# Tuning the minimum direct gap of WMoSe2S2 (Pm) by biaxial strain in the (001) plane

Target: a minimum direct gap of 1.264 eV for WMoSe2S2 (Pm), within 0.010 eV. Setting varied: biaxial strain in the (001) plane. Method: revPBE in PySCF 2.15.1. Keep in mind that the geometries come from an earlier relaxation with PBE+D3(BJ). Keep in mind that the calculations are available at -4.5, -3, -1.5 and 0 % and at no other settings.

We start at 0 %. This gives 1.453 eV.

Starting from an extreme setting, the first result was too high. Settings on that side are exhausted by definition, so we move inward to −3 %. The result there is 1.268 eV.

This falls inside the tolerance, so no further runs are needed. In total the search took two runs.